Among 12 films with (100) faces, which one has an ionisation energy of 4.28 eV to within 0.10 eV? We calculate the ionisation energy with PBEsol in Quantum ESPRESSO, taking one candidate at a time. Earlier calculations provide the band gap of every candidate. These values are collected in the following table.

```
candidate       crystal structure                    film  band gap (eV)
Ga2AsP(100)                Pmn2_1                   3.9 Å           1.64
GeO2(100)                P4_12_12                   7.4 Å           2.66
Al5As4P(100)                I-4m2                   4.0 Å           1.88
Al2GaP2N(100)                Imm2                   9.0 Å           0.82
NaMgF3(100)                  Pnma                  11.0 Å           5.92
MgZnCdO3(100)                Imm2                   5.0 Å           1.15
PbBrF(100)                 P4/nmm                   4.1 Å           3.43
Si5C(100)                   I-4m2         3.6 Å, H-capped           0.83
Zr2SO3(100)                     –  10 Å, S at the surface           1.32
MgHg4S5(100)                I-4m2                   6.2 Å           0.83
Ba2CaB2O6(100)               C2/m                   8.4 Å           3.08
GaInAs2(100)               Pmn2_1                   8.3 Å           1.02
```

The search is guided by a trend seen in earlier results for films with (100) faces, namely that those with a larger band gap mostly also have a higher ionisation energy.

We begin with NaMgF3(100), whose ionisation energy comes out at 8.10 eV.

This is too high, so the next candidate should have a smaller band gap. We take MgZnCdO3(100), with a band gap of 1.15 eV, and obtain 5.42 eV.

The result lies above the target, and we therefore turn to a crystal with a smaller band gap: Si5C(100), whose band gap is 0.83 eV. It gives 4.31 eV.

With this value inside the tolerance, the search is complete after three runs, and this crystal is the one sought.